Searching among crystals that contain silicon for a chosen shear modulus

Which of 10 crystals that contain silicon has a shear modulus of 67.84 GPa, within 2.00 GPa? To answer this, the shear modulus of one candidate after another is calculated with PET-OMat-S in UPET 0.3.1.

The table below gives the formation energy of each candidate, taken from earlier calculations.

\begin{tabular}{lrr}
\hline
candidate & structure & formation energy (eV/atom) \\
\hline
V2CoNi2Si4 & P3m1 & -0.209 \\
CoNi4Si10 & C2/m & -0.390 \\
Co2Pt2SiSn3 & Pm & -0.334 \\
PtIrSi2 & Pm & -0.720 \\
CoNiRuSi6 & P3m1 & -0.371 \\
TaMnSi4 & C2/m & -0.339 \\
ZnSiH6 & Imma & 0.166 \\
CoNi2IrSi4 & P2\_1/m & -0.543 \\
NiRuSi & P-62m & -0.357 \\
Si3P4 & P6\_3 & 0.052 \\
\hline
\end{tabular}

Among crystals that contain silicon, a higher formation energy has mostly gone together with a lower shear modulus in earlier results, and the search uses this as a guide.

The search starts with PtIrSi2. Its calculated shear modulus is 87.72 GPa. Since the last result is too high, CoNi2IrSi4 is chosen next for its higher formation energy of −0.543 eV/atom. The calculation gives 72.62 GPa. A straight line through the last two results puts the target at a formation energy of about −0.487 eV/atom. Of the candidates left, CoNi4Si10 (−0.390 eV/atom) comes nearest, and it gave 45.07 GPa. The closest that any computed crystal came was 72.62 GPa, for CoNi2IrSi4. The earlier results and the search rule suggest that a crystal meeting the target of 67.84 GPa would have a formation energy between −0.543 eV/atom and −0.390 eV/atom. As no untried candidate lies between these two values, the search ends at this point with no crystal found.